We look for the strain along [010] under uniaxial stress that brings the minimum direct gap of Si2GeSnO8 (Pmmm) to 2.279 eV (tolerance 0.007 eV), using PBEsol in VASP 6.6.1. Runs are possible only at 0, +0.5, +1 and +1.5 %.

We start at 0 % and get 2.298 eV.

The opening run takes an extreme setting. Its value comes out too high, so only the settings on one side stay in play. Next is +1 %, which gives 2.229 eV.

The linear estimate from the last two runs is about +0.28 %. We run at +0.5 %, the closest available setting, and get 2.263 eV.

0 % and +0.5 % sit next to each other in the list of settings. Their results enclose 2.279 eV, but each misses it by more than the tolerance. The search stops here with +0.5 % as the closest, at 2.263 eV. A straight line between the two points crosses the target near +0.27 %.